### Search over biaxial strain in the (001) plane for a chosen minimum direct gap of SnO2 (I4_1/amd)

For SnO2 (I4_1/amd), the biaxial strain in the (001) plane giving a minimum direct gap of 3.63 eV, to within 0.01 eV, was sought through a series of calculations with HSE06@PBE in GPAW 26.7.0. Before these calculations, all structures had been relaxed using PBEsol. The available settings were limited to -1.2, 0, +1.2 and +2.4 %, and no runs were made at other values.

The run at +2.4 % came first and gave 3.56 eV. At the outermost setting, the first run had returned a value below the target. The search continued on the one remaining side with +1.2 %, which gave 3.63 eV. This met the tolerance, and the search stopped after two runs.